Tuning the lattice parameter c of CoNiPt2 (Cmmm) through the share of Pt replaced by Pd

I wanted to find the share of Pt replaced by Pd at which CoNiPt2 (Cmmm) has a lattice parameter c of 2.672 Å (tolerance 0.001 Å), so I ran VASP with PBEsol at several settings. Runs are possible only at 0, 25, 50, 75 and 100 %.

At 25 %, the first result was 2.665 Å. Since the value was too low and one run says nothing about the direction, I checked 50 % too and found 2.658 Å. Wrong direction. On the other side, at 0 %, I got 2.671 Å. Close enough to the target, so I stopped here.